The search covers 11 crystals that contain potassium and seeks a density of 3.84 g/cm³, within 0.20 g/cm³, using MACE-MPA-0+D3(BJ) in MACE for one candidate after another.

The table below gives the known mean atomic mass for all candidates.

```
candidate          mean atomic mass (u)
K4NaAgCl6 (Cmmm)                   41.7
KLaAu4O8 (I-4)                     78.1
K3Na3Sb2O8 (P2)                    34.9
K2NaAlF6 (Fm-3m)                   24.2
KLaTe2 (R-3m)                     108.3
KYSn2O6 (Amm2)                     46.1
K5NaSb2O8 (P2)                     36.9
KYTi2O6 (I-42m)                    32.0
KZr2BiO6 (P4/mmm)                  52.7
KNbWO6 (Imma)                      45.8
KYPb2O6 (I-42m)                    63.8
```

Earlier results for crystals that contain potassium show that those with a higher mean atomic mass mostly have a higher density. This guides the choice of candidates.

A calculation for K2NaAlF6, the first candidate, gives a density of 2.96 g/cm³. The value is too low, so K3Na3Sb2O8, with a higher mean atomic mass of 34.9 u, comes next and gives 3.91 g/cm³. The search ends here, after two runs, with this crystal as the answer.